# A search among sulfur-doped crystals for a prescribed maximum gap near the Fermi level

Objective: one of 13 sulfur-doped crystals with a maximum gap near the Fermi level of 0.28 eV, to within 0.04 eV. Method: LDA in CP2K 2026.2, one candidate per run. Previously calculated distances to the site's neighbours for all candidates are as follows.

```
candidate   crystal structure                                                               defect  mean distance to neighbours (Å)
Sc2Ge2Te5               P-3m1                                            S-doped, cell of 36 atoms                             2.75
Al4AsP3                    Pm                                            S-doped, cell of 32 atoms                             2.43
Ge3N4                   Fd-3m                                            S-doped, cell of 28 atoms                             2.29
Sb4Te3Se3                   –                                     S-doped, sheet, cell of 20 atoms                             2.66
AlGa4As5                  I-4                                            S-doped, cell of 30 atoms                             2.44
ZnSiN2                    R3m                                            S-doped, cell of 28 atoms                             2.08
Ge2SnTe2Se               P3m1                                            S-doped, cell of 24 atoms                             2.78
BiSeI                    Pnma                                            S-doped, cell of 24 atoms                             2.74
ZrPCl                    P3m1  S-doped, +0.8% biaxial strain in the (0001) plane, cell of 27 atoms                             2.56
GeBi4Te7                P-3m1                                            S-doped, cell of 36 atoms                             2.77
Al5AsP4                   R3m                                            S-doped, cell of 30 atoms                             2.41
GeBi2Te4                 R-3m                                            S-doped, cell of 28 atoms                             2.76
Cs2AgSbBr6              Fm-3m                                            S-doped, cell of 30 atoms                             2.40
```

Earlier results for sulfur-doped crystals show that a larger distance to the site's neighbours mostly accompanies a smaller maximum gap near the Fermi level. This trend guides the choice of candidates.

The search starts with S-doped Sc2Ge2Te5: 0.55 eV.

Since the result is too high, the next candidate has a larger distance to the site's neighbours. S-doped Ge2SnTe2Se, with 2.78 Å, gives 0.24 eV.

This crystal meets the criterion. The search ends after two runs.